Hunting for a particular effective electron mass among crystals that contain gallium

Among 12 crystals that contain gallium, is there one whose effective electron mass comes to 0.247 mₑ, within 0.020 mₑ? The effective electron mass of each candidate is worked out in turn, using LDA in CP2K 2026.2. For each candidate, the minimum direct gap has already been calculated. Those values are as follows.

\begin{tabular}{lrr}
\hline
candidate & structure & minimum direct gap (eV) \\
\hline
Ga2InP3 & Cm & 1.0 \\
Ga4Sb2PN & I-4 & 0.3 \\
GaN & zinc blende & 1.8 \\
GaAlN2 & P-4m2 & 3.0 \\
Al2GaSb2P & Cm & 0.9 \\
GaAlSb2 & Pmn2\_1 & 0.5 \\
Ga3BP4 & R3m & 0.8 \\
Y2GaBN4 & Pm & 1.8 \\
YScGa2N4 & R-3m & 1.8 \\
ScAl2GaO6 & R3 & 4.6 \\
AlGaIn2AsP3 & Amm2 & 0.7 \\
Ga4Te2SeS & Pm & 0.6 \\
\hline
\end{tabular}

Among crystals that contain gallium, a larger minimum direct gap has usually gone hand in hand with a larger effective electron mass. That pattern steers the search.

For YScGa2N4, the first crystal calculated, the effective electron mass is 0.432 mₑ. That is too high, so the next candidate should have a smaller minimum direct gap: Ga3BP4, with 0.8 eV. It gives 0.261 mₑ. With that result, the search has found its crystal, after two runs.